It was to be determined at which biaxial strain in the (100) plane the strain normal to the plane of Al4Ni3 (C2/m) comes to 2.9 % within 0.3 %. Calculations were performed with UPET at the PET-OMAD-S level. Runs are available at -2.4, -1.2, +1.2 and +2.4 % only.

At +1.2 %, a value of −1.4 % was obtained in the first run.

A value that is too low has been obtained up to this point. Since a crystal that is stretched in a plane usually gets thinner across it, the setting −2.4 % is selected next, and the result is 2.9 %. The target of 2.9 % is thus met within the tolerance, and the search is ended after two runs.